**HfTiGe2 (Cmmm): finding the biaxial strain in the (100) plane that gives a chosen volume per atom**

The task is to find the biaxial strain in the (100) plane that gives HfTiGe2 (Cmmm) a volume per atom of 17.315 Å³, to within 0.020 Å³. The volume per atom is calculated with PBEsol in VASP 6.6.1. Only the settings 0, +0.75, +1.5 and +2.25 % can be computed.

The first run, at 0 %, gives 16.902 Å³. The current value is too low. Since stretching a crystal usually gives it more volume, the setting should move accordingly. The next run uses +1.5 %. Its value is 17.186 Å³. A straight line through the last two runs reaches the target at about +2.18 %. The nearest available setting is +2.25 %, and it gives 17.327 Å³. This lies within the tolerance. The search ends here.